## Finding the share of S replaced by Se at which GeSnS4 (I-4) reaches a set effective electron mass

Search over share of S replaced by Se for GeSnS4 (I-4). Target effective electron mass: 0.215 mₑ within 0.006 mₑ. Each run is a PBEsol calculation in VASP 6.6.1. Calculations can be done for 0, 25, 50 and 75 % and for no other settings.

First setting 50 %. The value comes out as 0.248 mₑ. The value lies above the target. A second run at 25 % should show the direction. It gives 0.293 mₑ. A straight line through the last two runs reaches the target at about 68 %. The nearest available setting is 75 %. It gives 0.218 mₑ. This is close enough. The search is complete after three runs.